Which share of Sr replaced by Mg puts the mean nearest-neighbour distance of SrO (rock salt) at 2.176 Å, allowing 0.030 Å either way? Runs with PET-OMAD-S+D3(BJ) in UPET 0.3.1 provide the answer. Runs were possible at a fixed set of values, namely 0, 25, 50, 75 and 100 %.

A first run at 100 % returns 2.091 Å. The first run sat at one end of the range of settings, and its result came out too low. That leaves settings on one side only. The next run, at 75 %, gives 2.260 Å. No setting hits the target. The results for 75 % and 100 %, two neighbouring settings, bracket 2.176 Å. Both miss by more than the tolerance. The nearest is 75 %, which gives 2.260 Å. Drawing a straight line between the two results puts the target at roughly 87 %.